### Ionisation energy among films that contain oxygen

We look for an ionisation energy of 7.413 eV, within 0.100 eV, among 11 films that contain oxygen. Each candidate gets its own PBEsol calculation in VASP. The table lists the band gap of each candidate from earlier calculations.

```
candidate	crystal structure	film	band gap (eV)
YCrO3(100)	Pnma	11.0 Å	0.4
Y2O3(0001)	P-3m1	11.8 Å	4.2
SnO2(010)	Pbca	9.7 Å	1.7
ZrTiO4(001)	C2/m	6.5 Å	3.6
CdO(110)	zinc blende	10.8 Å	0.4
AlCuO2(100)	Pna2_1	7.8 Å	1.3
AlGaO3(11-20)	R-3	4.9 Å	2.1
TaInO4(010)	P2/c	5.8 Å	2.8
CdTiO3(10-11)	R-3	17.3 Å	2.8
Mg2P2O7(110)	C2/m	15.0 Å	5.0
ScInO3(11-20)	R3m	6.8 Å	2.3
```

Earlier results for films that contain oxygen show that a larger band gap mostly goes with a higher ionisation energy. This guides the choice among these candidates.

We start with CdO(110), which gives 5.808 eV.

Below target. We move to a larger band gap and calculate ScInO3(11-20), at 2.3 eV. This gives 6.151 eV.

The result is below the target, so we pick a crystal with a larger band gap. This is Y2O3(0001), with 4.2 eV. It yields 6.398 eV.

Since the result is too low, the next choice is Mg2P2O7(110), with a larger band gap of 5.0 eV. The calculation gives 7.360 eV.

The result matches the target within the tolerance. The search ends with this crystal after four runs.